This page records a search among 12 crystals that contain scandium for a density of 3.44 g/cm³ (tolerance 0.10 g/cm³). Calculations were done one by one with PBEsol in VASP. This table gives the mean atomic mass of each candidate, known before the search.

\begin{tabular}{lrr}
\hline
candidate & structure & mean atomic mass (u) \\
\hline
Sc2In2GeSnSe8 & C222 & 82 \\
ScInB2O6 & R32 & 28 \\
LaSc2BiO6 & P4/mmm & 53 \\
CsLuScAsC & P4\_2mc & 88 \\
Sc4AlGaIn2N8 & Fmm2 & 39 \\
LuScO3 & P-3m1 & 54 \\
ScB3N4 & Amm2 & 17 \\
Sc2Zn3O6 & R3m & 35 \\
Y6ScInN8 & P2/m & 50 \\
YScAlInN4 & Pm & 41 \\
LaScTaNbO8 & P2 & 49 \\
ScCo5 & P6/mmm & 57 \\
\hline
\end{tabular}

For crystals that contain scandium, earlier results point to a pattern: a higher mean atomic mass usually comes with a higher density. That is what I went by here.

First candidate: Sc2In2GeSnSe8, with 5.57 g/cm³. Above the target, so I went to a lower mean atomic mass. LaScTaNbO8 (49 u) gives 6.44 g/cm³. The result for LaScTaNbO8 moved away from the target, against the rule of thumb, so mean atomic mass is not all that counts. I continued the search. To bring the value down I chose ScB3N4, with a lower mean atomic mass (17 u). It gives 3.44 g/cm³. This crystal fits the target within the tolerance, and I stopped the search after three runs.